The search covers 14 crystals of four elements. Sought: an effective hole mass of 0.554 mₑ within 0.060 mₑ, calculated with SCAN in GPAW 26.7.0, one candidate per run.

Band gap of each candidate, from earlier calculations:

| candidate | structure | band gap (eV) |
|---|---|---|
| Cs2AgAsCl6 | Fm-3m | 1.42 |
| MgPb2SeS2 | I4/mmm | 1.31 |
| MgZrTlIr | F-43m | 0.86 |
| Zr2Si2SO7 | Cm | 3.33 |
| Zn4Te2SeS | P-42m | 1.39 |
| LuY2ScO6 | P-6m2 | 3.51 |
| AlGa2InAs4 | P-4m2 | 0.74 |
| Sc2BeP2S | P-6m2 | 0.77 |
| ScCdPS | R3m | 2.26 |
| Hf2Si2SO7 | Cm | 3.81 |
| Zn2Be2SeS3 | P3m1 | 2.72 |
| MgZrInIr | F-43m | 0.87 |
| BaTaNO2 | P4/mmm | 0.63 |
| Cs2NaBiBr6 | Fm-3m | 3.28 |

For crystals of four elements, band gap and effective hole mass have mostly risen together in earlier results: a larger band gap, a larger effective hole mass. Candidates are picked accordingly.

Run 1: MgZrTlIr. Result 0.480 mₑ. Since the value is below the target, MgZrInIr follows, with its larger band gap of 0.87 eV. It gives 0.539 mₑ. That matches the target within tolerance. The search ends with this crystal.